Finding the biaxial strain in the (001) plane that gives TiN (rock salt) a chosen volume per atom

For TiN (rock salt), I searched for the biaxial strain in the (001) plane that gives a volume per atom of 9.951 Å³ within 0.030 Å³, using calculations with PBE in VASP. My calculations are limited to the settings 0, +1.2, +2.4 and +3.6 %.

I started at +3.6 % and got 10.135 Å³. Because stretching a crystal usually gives it more volume, and my value was too high, I tried +2.4 % next and obtained 9.948 Å³. Since this lies within the tolerance, I took it as the final result and stopped. If I interpolate between the runs, exactly 9.951 Å³ would be reached at about +2.42 %.